In this search, the setting that changes is the thickness of a film with (010) faces, and the goal is a band gap of 3.00 eV for CsGeBr2Cl (Cm), within 0.06 eV. All runs use r2SCAN in VASP 6.6.1. The calculations can only be carried out at a fixed set of settings, namely 4, 8, 12 and 16 Å.

At 4 Å, the starting point, the result is 3.90 eV. The first run already used a setting at one end of the available range, and its result came out too high. That leaves only settings on one side to try, so the next run uses 8 Å. It gives 3.48 eV. That was a move in the right direction, though it fell short. Going further, to 12 Å, gives 3.01 eV. This is close enough to the target of 3.00 eV, so the search stops after three runs.